**Finding the biaxial strain in the (001) plane at which Ba3In2O6 (I4/mmm) reaches a target minimum direct gap**

For Ba3In2O6 (I4/mmm), which biaxial strain in the (001) plane brings the minimum direct gap to 1.68 eV? We accept a result within 0.01 eV. Calculations are done with PBEsol, using Quantum ESPRESSO. The setting is limited to a fixed set. It can take -2.4, -1.6, -0.8 and 0 %, and nothing in between.

The first run is at -0.8 %. It gives 1.59 eV. This is too low. One run does not show which way to go. So a second run is made at 0 %. It gives 1.51 eV. The linear estimate from the last two runs is about -1.70 %. We take -1.6 %, the closest available setting. The result is 1.68 eV. That is close enough to 1.68 eV. We stop here.